For ZnS (P6_3mc), we look for the strain along [0001] under uniaxial stress that gives a minimum direct gap of 2.141 eV, accepting a deviation of 0.007 eV. The runs are done with Elk at the PBEsol level. Keep in mind that calculations are possible at -1, 0, +1 and +2 % and at no other settings.

The starting point is 0 %, with a result of 2.115 eV. The result lies below the target. Since one run gives no direction, we probe at -1 % and get 2.144 eV. Since this value is within the tolerance, we stop here, after two runs. Between the runs, an interpolation puts the exact target of 2.141 eV near -0.90 %.